# Selecting among crystals of space group R3m by their minimum direct gap

Our target is a minimum direct gap of 2.62 eV, within 0.10 eV, among 13 crystals of space group R3m. Candidates are calculated one at a time with G0W0@r2SCAN in VASP. The geometries used throughout were relaxed beforehand with r2SCAN, a different method from the one used for the properties. We start from the mean atomic mass, known in advance for all candidates:

| candidate | mean atomic mass (u) |
|---|---|
| In7As3P4 | 82 |
| B4AsP3 | 26 |
| K2TaNbO6 | 45 |
| AlGaIn2P4 | 56 |
| Ga4AsP3 | 56 |
| Mg2Cd2TeS3 | 62 |
| B5As4P | 38 |
| Sc2In2BN5 | 40 |
| GaInCdO4 | 52 |
| Sc2AlIn2N5 | 42 |
| B7Sb2As2P3 | 40 |
| In4AsP3 | 78 |
| Ga5SbAsP3 | 64 |

Earlier work on crystals of space group R3m shows that their mean atomic mass and minimum direct gap mostly move in opposite directions: a higher mean atomic mass tends to mean a smaller minimum direct gap. This informs our choice.

Calculating Ga4AsP3 first, we find a minimum direct gap of 2.22 eV. This is too low, so we turn to a crystal with a lower mean atomic mass: GaInCdO4, whose mean atomic mass is 52 u. It gives 2.02 eV. GaInCdO4 does not follow the rule of thumb: its result lies further from the target, so the mean atomic mass is not the whole story. The search continues. To bring the result up, we pick a crystal with a lower mean atomic mass, namely Sc2AlIn2N5 (42 u), and obtain 2.68 eV. This is within the tolerance of the target value, so this crystal is the one we were looking for, found after three runs.